Sought here is the share of Sb replaced by As at which GaIn4Sb5 (Imm2) attains a maximum zone-centre vibration frequency of 235.82 cm⁻¹, within 0.50 cm⁻¹, as calculated with MACE-MPA-0+D3(BJ) in MACE. At present, runs can be set up at 40, 60, 80 and 100 % only.

At 60 %, the first run gives 239.06 cm⁻¹.

One run leaves the direction open, and the value is too high. The second run, at 100 %, gives 244.97 cm⁻¹.

A straight line through the last two runs reaches the target at about 38 %. The nearest available setting is 40 %, which gives 235.50 cm⁻¹.

That is close enough to 235.82 cm⁻¹, so the search stops after three runs.